Finding the biaxial strain in the (0001) plane that gives GaSe (R3m) the wanted mean nearest-neighbour distance

The task is to find out at which biaxial strain in the (0001) plane the mean nearest-neighbour distance of GaSe (R3m) equals 2.4783 Å, within 0.0010 Å, using calculations with PBE+D3(BJ) in GPAW. Only the settings -2, -1, 0, +1 and +2 % can be used for the runs, so we have to pick from this list.

At −1 %, the first calculation gives 2.4608 Å. The value so far is too low. Since stretching a crystal usually moves its atoms apart, the next run uses 0 %, and it gives 2.4667 Å. The linear estimate from the last two runs is about +2.0 %. The closest setting we can use is +2 %, which gives 2.4788 Å. We have hit the target of 2.4783 Å closely enough, so no more runs are needed. In total the search took three runs.

Below you will find all of the runs above, listed in the order in which they were done.

| strain (%) | mean nearest-neighbour distance (Å) |
|---|---|
| −1 | 2.4608 |
| 0 | 2.4667 |
| 2 | 2.4788 |